The question is at which strain along [001] under uniaxial stress the mean nearest-neighbour distance of MgCdW2O8 (P2) reaches 1.9136 Å, within 0.0004 Å. This is answered by calculations with PBE in VASP 6.6.1. Apart from 0, +1.2, +2.4 and +3.6 %, no settings are accessible to the runs.

A first calculation was made at 0 %, giving 1.9105 Å.

The value so far is too low. Since stretching a crystal usually moves its atoms apart, the next run uses +1.2 %, which gives 1.9136 Å. The target of 1.9136 Å is thus met within tolerance, and the search stops here.